For K2S (antifluorite), the strain along [111] under uniaxial stress is varied until the volume per atom reaches 33.12 Å³ within 0.03 Å³. Each run is a PET-OMAD-S calculation in UPET. No values are stored for settings other than 0, +1, +2 and +3 %.

The search opens with a run at +3 %, which gives 33.31 Å³.

It is known that stretching a crystal usually gives it more volume. With the current value too high, the next setting is +2 %, and it gives 33.17 Å³.

The change went the right way and fell short, so the search continues to +1 %, where the result is 33.03 Å³.

The search ends without a match. Results for the neighbouring settings +1 % and +2 % enclose the target of 33.12 Å³, yet both fall outside the tolerance. Of the two, +2 % comes closest, at 33.17 Å³. Linear interpolation places the target at about +1.6 %.

For reference, the runs described above appear in the following table in the sequence in which they were performed.

```
strain (%)  volume per atom (Å³)
3                          33.31
2                          33.17
1                          33.03
```